The aim is to find the biaxial strain in the (0001) plane at which the strain normal to the plane of Tm (hcp) reaches −0.318 %, to within 0.060 %. This is determined from calculations with LDA in VASP. Calculations are available only at -3, -1.5, +1.5 and +3 %.

A first run at +3 % yields −0.780 %. At this stage the result is too low. It is known that a crystal that is stretched in a plane usually gets thinner across it, so the search moved to −1.5 %, which gave 0.329 %. The last two runs, joined by a straight line, reach the target at approximately +1.1 %. The next run is therefore at +1.5 %, which gives −0.317 %. This meets the target within the tolerance, so the search is complete after three runs.